The aim is to find the pressure at which the density of Pd (fcc) reaches 12.71 g/cm³, within 0.05 g/cm³. Calculations with PBEsol in the unnamed plane-wave code are used to answer this. Runs can be carried out at 0, 5, 10, 15 and 20 GPa, and at no other settings.

The search begins at 20 GPa, where the result is 13.15 g/cm³. It is known that pressure raises the density. With the current value too high, the search therefore continues at 15 GPa, where the result is 12.93 g/cm³. A straight line through the last two runs reaches the target at about 10.0 GPa. The nearest available setting is 10 GPa, which gives 12.69 g/cm³. In total three runs were needed, as this result falls within the tolerance.